The aim is to find the strain along [0001] under uniaxial stress at which the phonon-limited electron mobility at 300 K across the stress of ZnS (wurtzite) reaches 442 cm²/(V s), to within 2 cm²/(V s). This is determined from calculations with PBEsol in Quantum ESPRESSO 7.5. For the mobility, the bands were fitted to HSE06 in VASP, and the electron–phonon couplings come from a GGA in Quantum ESPRESSO. Results can only be obtained for -1, -0.5, 0, +0.5 and +1 %.

The first run, at -1 %, gives 459 cm²/(V s).
A value above the target from the first run, taken at an end of the range, leaves only one direction open. Next in that direction is 0 %, with a result of 452 cm²/(V s).
A linear estimate from the last two runs puts the target at roughly +1.43 %. The closest setting available is +1 %, and it gives 439 cm²/(V s).
With the target between the values found at 0 % and +1 %, the next run is made at +0.5 %, giving 447 cm²/(V s).
No available setting reaches 442 cm²/(V s) within the tolerance. The adjacent settings +0.5 % and +1 % give results on either side of it. Setting +1 % is the closer, with 439 cm²/(V s), and a linear estimate between the two gives about +0.81 %.